## Which of the crystals of four elements reaches the wanted density of states near the Fermi level

The search covers 9 crystals of four elements and looks for a density of states near the Fermi level of 0.699 states/eV per atom, allowing 0.020 states/eV per atom. Candidates are calculated singly with PW91, using FLEUR. Before these calculations, the crystal structures had been relaxed with a different method, r2SCAN. The following table lists the known mean atomic mass of each candidate.

| candidate | mean atomic mass (u) |
|---|---|
| HfMo2CN2 (P3m1) | 68 |
| ZrTaWSi6 (P2) | 69 |
| Ta2VMoC4 (C2/m) | 70 |
| ZrTaZnPt (P4mm) | 133 |
| ZrTaNbSi6 (P2) | 59 |
| VWCN (R3m) | 65 |
| TaNbCN (P3m1) | 75 |
| ZrHf2Ti2N5 (Imm2) | 61 |
| AlGaAsN (Pmm2) | 46 |

In earlier results for crystals of four elements, crystals whose mean atomic mass is higher mostly have a density of states near the Fermi level that is higher, which serves as a guide for the selection. The search starts with ZrHf2Ti2N5, and the calculation gives 0.392 states/eV per atom. With the last result too low, ZrTaZnPt is chosen next for its higher mean atomic mass of 133 u. Its calculation gives 0.951 states/eV per atom. Since the result lies above the target, a crystal with a lower mean atomic mass is taken next: TaNbCN, at 75 u, which gives 0.512 states/eV per atom. The search ends here without a match. Taken together, the results so far and the rule that guided the search place the wanted crystal at a mean atomic mass between 75 u and 133 u, yet none of the untried candidates falls in that range. The closest result came from TaNbCN, at 0.512 states/eV per atom.